**Screening crystals with the wurtzite structure by volume per atom**

The search covers 8 crystals with the wurtzite structure and seeks a volume per atom of 27.11 Å³, within 0.70 Å³. Each step is one MS2 calculation in GPAW. Known beforehand is the mean atomic mass of every candidate:

```json
[
  {"candidate": "GaN", "mean atomic mass (u)": 41.9},
  {"candidate": "CdSe", "mean atomic mass (u)": 95.7},
  {"candidate": "GaSb", "mean atomic mass (u)": 95.7},
  {"candidate": "GaAs", "mean atomic mass (u)": 72.3},
  {"candidate": "GaP", "mean atomic mass (u)": 50.3},
  {"candidate": "CuI", "mean atomic mass (u)": 95.2},
  {"candidate": "LiCl", "mean atomic mass (u)": 21.2},
  {"candidate": "SiC", "mean atomic mass (u)": 20.0}
]
```

The choice uses a trend from earlier results for crystals with the wurtzite structure: where the mean atomic mass is higher, the volume per atom is mostly larger.

Starting with LiCl, the calculation gives 20.21 Å³. To raise the result, the next crystal has a higher mean atomic mass: GaN, 41.9 u, giving 11.83 Å³. GaN does not follow the guide, as its result moved away from the target. So more than mean atomic mass matters, and the search continues. Since the value is too low, the next candidate has a higher mean atomic mass: CdSe, with 95.7 u. Result: 28.51 Å³. A linear estimate puts the target at a mean atomic mass of about 91.2 u. CuI, at 95.2 u, is the nearest remaining candidate and gives 26.80 Å³. With this result the target 27.11 Å³ is met, and this crystal is the answer.